The target is a band gap of 0.692 eV for Zn2CdSeS2 (P3m1), within 0.006 eV. We calculate with PBEsol in VASP 6.6.1 to locate the biaxial strain in the (0001) plane that gives it. Runs are available at -2.4, -1.2, 0, +1.2 and +2.4 % and at no other setting.

The search begins at +1.2 %, which gives 0.680 eV.

Since the value falls short of the target and one run gives no direction, we add a run at +2.4 %. It returns 0.711 eV. The search ends without a suitable setting. The target of 0.692 eV lies between the results for +1.2 % and +2.4 %, which are neighbours, but neither falls within the tolerance. The closest is +1.2 %, with 0.680 eV, and a straight line between the two results reaches the target at about +1.7 %.